# Selecting from crystals of four elements by band gap

The candidates are 11 crystals of four elements. The goal is a band gap of 1.153 eV, within 0.100 eV. Each candidate is calculated separately with rSCAN in GPAW. The structures used here come from a prior relaxation with r2SCAN. The mean atomic mass of every candidate is already known and is listed below.

```
candidate   structure  mean atomic mass (u)
CdSnSeS           R3m                  85.5
NaLuCo4O8       F-43m                  40.1
ZrHfSn2S8        C2/m                  63.6
GaBAsN         Pmn2_1                  42.4
GaBSbAs          Pmm2                  69.3
ZrTiPb2O6        P4mm                  64.9
BaLaAuSi3        Amm2                  92.9
Si2GeSnO8          C2                  31.3
Li2MoGeO6         R-3                  27.8
Zn3CdTe2S2       Cmm2                  78.5
HfTa2NbMo4     P4/mmm                 127.1
```

In earlier results for crystals of four elements, the mean atomic mass and the band gap mostly move in opposite directions. Candidates with a higher mean atomic mass are therefore expected to have a smaller band gap. This guides the choice.

The first calculation is for ZrTiPb2O6. The band gap is 2.746 eV. The value is too high. BaLaAuSi3 is calculated next, because its mean atomic mass of 92.9 u is higher. The result is 0.000 eV. From the two latest results, a linear estimate puts the target at a mean atomic mass of 81.1 u. The next candidate is Zn3CdTe2S2, whose mean atomic mass is 78.5 u. The calculation gives 1.136 eV. This crystal is the one that was looked for. The search ends here.